At which thickness of a film with (111) faces does the minimum direct gap of Rb2S (antifluorite) come to 2.867 eV, to within 0.007 eV? Calculations with HSE06@PBE in GPAW are used to answer this. The crystal structures had been relaxed with r2SCAN before these calculations were performed. Calculations are available only at the following settings: 4.5, 9, 13.6 and 18.1 Å.

A first calculation at 13.6 Å returns 2.843 eV. The value is too low, and one run alone does not indicate how the setting should change. A second calculation at 9 Å yields 2.804 eV. As the last step increased the distance from the target, the direction is reversed and a run at 18.1 Å follows. It yields 2.863 eV. This value meets the target of 2.867 eV within the tolerance, which concludes the search.